At which biaxial strain in the (001) plane does the minimum direct gap of AlPO4 (I-4) come to 5.796 eV, within 0.007 eV? This is answered by PBEsol calculations carried out in the unnamed plane-wave code. Results can be obtained at -2, -1, 0, +1 and +2 % and at no intermediate or additional settings.

At +2 %, a value of 5.686 eV is obtained. With the end of the range already tried and found too low, the remaining settings all lay on one side. Of these, 0 % was chosen next. It gave 5.761 eV. A linear estimate from the last two runs puts the target near -0.9 %. At -1 %, the closest setting available, 5.795 eV is obtained. The target of 5.796 eV is thus met within the tolerance, and the search is concluded after three runs.

Listed below are all of the runs mentioned, in the order in which they were performed.

| strain (%) | minimum direct gap (eV) |
|---|---|
| 2 | 5.686 |
| 0 | 5.761 |
| -1 | 5.795 |